The target is a lattice parameter b of 7.2287 Å for ZrCl4 (P2/c). A deviation of up to 0.0300 Å is acceptable. We change the pressure and calculate with MACE-MPA-0+D3(BJ) in MACE. Keep in mind that only a few settings are available. They are 0, 1.5, 3 and 6 GPa.

We begin at 0 GPa. The first run gives 7.4892 Å. The current value is too high. Here the physics helps, since pressure usually shortens the lattice parameters. The next setting is therefore 3 GPa. It gives 7.0485 Å. A straight line through the two latest points crosses the target at roughly 1.8 GPa. So we go to 1.5 GPa, the nearest setting. This gives 7.2177 Å. That is what we wanted. The target of 7.2287 Å is reached within the tolerance, and the search ends after three runs.